Among 15 crystals that contain oxygen, one with an effective electron mass of 0.673 mₑ, within 0.010 mₑ, is sought. Candidates are calculated one at a time with BLYP in SIESTA. Earlier calculations supply the band gap of the candidates, which the table below collects.

| candidate | structure | band gap (eV) |
|---|---|---|
| Ga4GeO8 | C2/m | 1.46 |
| SiGeO4 | P2_1 | 3.49 |
| Ca2ScNbO6 | P4/mmm | 1.27 |
| Al2GaIn3Cu6O12 | P-31m | 0.44 |
| ZrHfPb2O6 | P4mm | 2.33 |
| HfSi2O6 | C222 | 4.92 |
| Si2GeSnO8 | P1 | 2.61 |
| Ta2O5 | Pbam | 2.81 |
| KNaTaNbO6 | R3 | 2.16 |
| Si2SnO6 | C222 | 2.80 |
| BaCaHf2O6 | P4/mmm | 3.54 |
| KTaO3 | cubic perovskite | 1.98 |
| SrZrO3 | I4/mcm | 3.53 |
| NaTaO3 | P4/mbm | 2.16 |
| SiO2 | Fddd | 5.51 |

Since earlier results for crystals that contain oxygen mostly pair a larger band gap with a larger effective electron mass, the search is steered accordingly.

For Si2SnO6, the first candidate, the effective electron mass comes out as 0.735 mₑ.

Since the result is too high, KNaTaNbO6 is taken next, with its smaller band gap of 2.16 eV. It gives 0.632 mₑ.

A linear estimate from the last two results places the target near a band gap of 2.41 eV. The closest remaining candidate is ZrHfPb2O6 (2.33 eV), which gives 0.346 mₑ.

Against expectation from the band gap, the result for ZrHfPb2O6 lies further from the target. Further candidates follow. Since the result is too low, Si2GeSnO8 is taken next, with its larger band gap of 2.61 eV. It gives 0.670 mₑ.

The crystal sought is thus found, its value meeting the target of 0.673 mₑ within the tolerance.